This section determines, by PBEsol calculations in VASP, the biaxial strain in the (10-10) plane that brings the mean nearest-neighbour distance of GaInN2 (P3m1) to 1.984 Å within 0.001 Å. The set of permitted settings is restricted to -1, 0, +1 and +2 %.

At 0 % the calculation yields 1.993 Å. The setting -1 % is chosen next, since the value so far is too high and stretching a crystal usually moves its atoms apart. The calculation at -1 % gives 1.983 Å. The deviation from 1.984 Å is within the tolerance. The search is complete after two runs.